# A crystal with a wanted minimum direct gap among crystals that contain indium

The task is to find, among 17 crystals that contain indium, a crystal whose minimum direct gap is 0.591 eV within 0.080 eV. Each candidate is computed in turn with WC in Quantum ESPRESSO 7.5. The crystal structures used here had previously been relaxed with PBE.

Already available for each candidate is its mean atomic mass, as listed here.

```
candidate,structure,mean atomic mass (u)
In2S3,Cc,65.2
Al2InAs3,P3m1,65.6
ScIn3O6,R3,48.5
GaIn3P4,P-43m,67.3
AlInO3,R32,38.0
AlIn2AsP2,P3m1,65.6
YInN2,P4/nmm,57.9
InAlN2,P4/nmm,42.5
YGa2InO6,R3,43.9
AlGaIn2N4,P3m1,47.8
GaInN2,P4/nmm,53.1
In2O3,Ia-3,55.5
ScInN2,P4/nmm,46.9
ScInO3,P6_3/mmc,41.6
LuGa2InO6,Cm,52.5
LuAlGaInO6,Cm,48.2
ScGa2InO6,Cm,39.5
```

Among crystals that contain indium, earlier results show that the minimum direct gap is mostly smaller where the mean atomic mass is higher. This rule guides the search. Starting with AlInO3, the calculation gives a minimum direct gap of 2.477 eV. Too high, then. Next is In2S3, whose mean atomic mass of 65.2 u is higher, and it yields 0.895 eV. To bring the value down, GaIn3P4 is calculated (mean atomic mass 67.3 u, higher): 0.471 eV. Too low, then. Next is Al2InAs3, whose mean atomic mass of 65.6 u is lower, and it yields 0.548 eV. Since this crystal meets the target, the search is complete after four runs.